Screening crystals of space group C222 for a given minimum direct gap

Using VASP 6.6.1 with SCAN, we calculate the minimum direct gap of 11 crystals of space group C222 one at a time until one comes within 0.2 eV of 4.7 eV. All calculations start from structures that had already been relaxed with PBE.

We already know the mean atomic mass of each candidate, collected in the table below.

| candidate | mean atomic mass (u) |
|---|---|
| ZrHfGe2O8 | 45.25 |
| Si2SnO6 | 30.10 |
| ZrPb2O6 | 66.85 |
| Si2GeS6 | 35.68 |
| ZrSi2O6 | 27.04 |
| HfSi2O6 | 36.74 |
| ZrHfSi2O8 | 37.82 |
| SnC2O6 | 26.53 |
| Ge2SnO6 | 40.00 |
| TiSi2O6 | 22.23 |
| Si2CO6 | 18.24 |

Among crystals of space group C222, earlier results indicate that the mean atomic mass and the minimum direct gap tend to move in opposite directions. This is used to guide the choice. First up is Si2CO6, which gives 6.5 eV. Since the result is above the target, the next candidate should have a higher mean atomic mass. We pick Si2GeS6 (35.68 u), which gives 1.6 eV. A linear estimate through the two most recent results gives a mean atomic mass of about 24.65 u. Of the candidates still available, SnC2O6 lies nearest at 26.53 u, and its result is 2.6 eV. With the result below the target, we try TiSi2O6, whose mean atomic mass of 22.23 u is lower. Its result is 4.6 eV. That makes it the crystal the search was after, and it ends after four runs.